## Which of the crystals that contain zirconium has the density I was after

Here the goal is a density of 6.9 g/cm³, to within 0.1 g/cm³, among 12 crystals that contain zirconium. I did the calculations one by one with r2SCAN in the unnamed plane-wave code.

These are the candidates and their mean atomic mass, which I already had.

| candidate | mean atomic mass (u) |
|---|---|
| MgZrInNi2 (Cmmm) | 69.5 |
| Ba2SrZr3O9 (Cmmm) | 52.0 |
| ZrPt8 (I4/mmm) | 183.5 |
| ZrTiO4 (P2_1/c) | 33.8 |
| ZrTiCN (R3m) | 41.3 |
| ZrTi2WSi8 (Amm2) | 49.6 |
| Sr2ZrSnO6 (P4/mbm) | 48.1 |
| Zr6ZnSb2 (P-62m) | 95.1 |
| Zr2Si3GeO12 (P2) | 29.5 |
| ZrTi3N4 (P-6m2) | 36.4 |
| ZrNb (Cmmm) | 92.1 |
| ZrTiV2Si4 (Pmm2) | 44.2 |

Among crystals that contain zirconium, a higher mean atomic mass has mostly gone with a higher density in earlier results. I relied on that when picking candidates.

I began with ZrTi2WSi8. Its density comes out at 5.6 g/cm³.

The value is too low, so MgZrInNi2 is tried next for its higher mean atomic mass of 69.5 u. It gives 6.9 g/cm³.

So this is the crystal I was looking for.